Using PET-OMat-S in UPET 0.3.1, we look for the pressure at which the mean nearest-neighbour distance of ZnHgSe2 (P3m1) equals 2.5104 Å to within 0.0030 Å. Keep in mind that calculations are available only at 0, 1.5, 3 and 4.5 GPa, so the answer has to be one of these settings.

A first run at 0 GPa gives 2.5553 Å. So far the result is too high. Recall that pressure usually brings the atoms closer together. Following that, we try 3 GPa next and obtain 2.5097 Å. The target is met within the tolerance, and the search is complete.